### Setting the density of BaSrHf2O6 (Fm-3m) by adjusting the biaxial strain in the (001) plane

The question here is at which biaxial strain in the (001) plane the density of BaSrHf2O6 (Fm-3m) reaches 7.560 g/cm³, to within 0.040 g/cm³. We answer it with PBEsol calculations in GPAW. Only the settings -3, -1.5, 0, +1.5 and +3 % are available for runs.

A first calculation at 0 % yields 7.919 g/cm³. The current value is too high. It is known that stretching a crystal usually lowers its density, so +3 % is the sensible next step. The run at +3 % gives 7.554 g/cm³. That is close enough to the target of 7.560 g/cm³, and the search stops after two runs. Interpolated between the runs, the setting for exactly 7.560 g/cm³ is about +2.95 %.